The share of Ga replaced by In at which AlGaAsP (R3m) attains a prescribed mean nearest-neighbour distance

For AlGaAsP (R3m), the share of Ga replaced by In is sought at which the mean nearest-neighbour distance equals 2.3669 Å within a tolerance of 0.0020 Å. The calculations use PET-OMAD-S+D3(BJ) in UPET. At settings other than 0, 33.3, 66.7 and 100 %, no runs could be done.

The calculation at 33.3 % serves as a starting point and gives 2.3782 Å. Being too high, the result calls for a change of setting whose direction is not yet known. The run at 66.7 % gives 2.3921 Å. Drawing a straight line through the two most recent results gives an estimate of about 6 %. At the nearest available setting, 0 %, the value is 2.3669 Å. The result therefore agrees with the target of 2.3669 Å within the tolerance, and no further run is needed.